We set out to find which pressure gives Si2GeO6 (C222) a change in volume per atom of -1.70 %, within 0.20 %, by calculating with PBEsol in Quantum ESPRESSO. Any answer has to come from a short list, since runs are available at 2, 4, 6 and 8 GPa and nowhere in between.

At 8 GPa, the starting point, the result is -6.44 %. The search began at an extreme setting, and the result came out too low. That leaves settings on one side only. Trying 6 GPa next gives -4.88 %. If the last two results are joined by a straight line, the target lies at about 1.9 GPa. The nearest setting available, 2 GPa, gives -1.68 %. The result is within the tolerance, so the search finishes after three runs.